Goal: a minimum direct gap of 2.44 eV for GaAlP2 (Pmc2_1), within 0.01 eV, by choice of strain along [001] under uniaxial stress. The runs are done with HSE06 in VASP. The crystal structures were relaxed with PBEsol before these calculations. The choice of settings is limited to -1.2, 0, +1.2 and +2.4 %.

We start at +1.2 % and obtain 2.41 eV. Too low, but a single point does not tell the direction. The second run, at −1.2 %, gives 2.34 eV.

From the last two runs, a linear estimate gives roughly +2.2 %. The nearest setting is +2.4 %, with a result of 2.44 eV. The value is close enough to the target, so the search ends after three runs.